We want the biaxial strain in the (001) plane at which the minimum direct gap of Zn2SnO4 (Pbam) reaches 3.06 eV, within 0.01 eV. HSE06@PBE calculations in GPAW 26.7.0 answer this. The crystal structures come from an earlier relaxation with r2SCAN. Only a fixed set of settings is available: -0.5, 0, +0.5 and +1 %.

We start at +0.5 %. The result is 3.03 eV. The value is too low. One run does not show which way to go, so we try +1 %. It gives 3.00 eV. The linear estimate from the last two runs is about 0.00 %. The nearest setting we can use is 0 %. The result is 3.07 eV. This meets the target of 3.06 eV. The search ends.